The task is to find the pressure that brings the volume per atom of Ca2SiO4 (I4/mmm) to 10.90 Å³, within 0.05 Å³, with rigid-ion Morse calculations in LAMMPS. Calculations are available only at 0, 4, 8 and 16 GPa.

Starting at 8 GPa, the result is 10.56 Å³.
It is known that pressure lowers the volume per atom. As the current value is too low, the next run uses 0 GPa and gives 11.00 Å³.
The target lies between the results at 0 GPa and 8 GPa, so the next run is at 4 GPa, between them. It gives 10.76 Å³.
The target of 10.90 Å³ lies between the results for the neighbouring settings 0 GPa and 4 GPa, yet neither comes within the tolerance. The closer is 0 GPa, with 11.00 Å³, and a straight line between the two results reaches the target at about 1.7 GPa.

All runs are collected in the table below, in chronological order.

| pressure (GPa) | volume per atom (Å³) |
|---|---|
| 8 | 10.56 |
| 0 | 11.00 |
| 4 | 10.76 |